### Search over strain along [0001] under uniaxial stress for a chosen mean nearest-neighbour distance of Al2GaInO6 (R3)

This search looks for the strain along [0001] under uniaxial stress at which the mean nearest-neighbour distance of Al2GaInO6 (R3) hits 1.9135 Å to within 0.0005 Å, using PBEsol as implemented in VASP. Only -2.4, -1.2, 0, +1.2 and +2.4 % are available as settings for a run.

The first run, at 0 %, gives 1.9108 Å. Our last value was too low, and since stretching a crystal usually moves its atoms apart, we know where to look next. The run at +2.4 % gives 1.9160 Å. Fitting a straight line to the last two runs gives an estimate of about +1.2 %. We take +1.2 %, as close as we can get, and obtain 1.9133 Å. This is close enough to the target of 1.9135 Å, and the search stops after three runs.